## Screening crystals of space group P-4m2 that contain nitrogen for a target band gap

Out of 10 crystals of space group P-4m2 that contain nitrogen, we want the one with a band gap of 4.79 eV, within 0.10 eV. Calculations use PBE0@PBE in GPAW and treat one candidate at a time. We did not relax the structures again, since they had already been relaxed with PBEsol. As a guide we use the mean atomic mass, known for all candidates and listed below.

```
candidate   mean atomic mass (u)
GaInN2                     53.14
YGaN2                      46.66
GaAl3N4                    25.84
KYCdN2                     53.69
CsLiSnN2                   57.31
Al3GaAs2N2                 41.07
CsYCdN2                    72.45
AlB3N4                     14.43
YInN2                      57.94
GaAlN2                     31.18
```

What we know from crystals of space group P-4m2 that contain nitrogen is that a higher mean atomic mass tends to come with a smaller band gap. The choice of candidates follows from this.

For Al3GaAs2N2, the first crystal we calculate, the band gap is 2.00 eV. As the value falls short of the target, the next candidate is chosen with a lower mean atomic mass. This is AlB3N4 (14.43 u), which yields 5.29 eV. The value exceeds the target. Next is GaAl3N4, with a higher mean atomic mass, namely 25.84 u. The calculation gives 5.18 eV. That is too high, so the next candidate has a higher mean atomic mass: GaAlN2, with 31.18 u. It gives 4.74 eV. We have found the crystal we were looking for, after four runs.